This search looks for the pressure that brings the band gap of NbBiC2 (P6_3mc) to 0.52 eV within 0.01 eV. All runs use HSE06+D3(BJ)-ATM in the unnamed code. The crystal structures had been relaxed with PBE+D3(BJ) before these calculations. Only the settings 0, 0.5, 1 and 2 GPa were available for the runs.

A first run is made at 0 GPa and gives 0.66 eV.
Starting at the edge of the range produced a result that was too high. The search therefore continues on the one remaining side with 1 GPa, for which the calculation gives 0.59 eV.
According to a straight line through the two latest runs, the target should be met near 2.00 GPa. The nearest setting, 2 GPa, gives 0.52 eV.
Here the target of 0.52 eV is met within the tolerance, after three runs in total.